The aim is to find the shear strain between [001] and [100] that brings the mean nearest-neighbour distance of ZrVSi (P4/nmm) to 2.583 Å within 0.002 Å. We calculate this with PET-OMAD-S in UPET. We compute this quantity only at 0, +1.5, +3 and +4.5 %.

At 0 %, the calculation yields 2.592 Å. The search starts at one end of the range, where the value turns out too high. The remaining settings all lie on one side, and the run with +3 % returns 2.572 Å. The straight line through the two most recent points crosses the target at roughly +1.3 %. Running at +1.5 %, as close as the settings allow, gives 2.582 Å. With this value inside the tolerance around the target of 2.583 Å, the search concludes.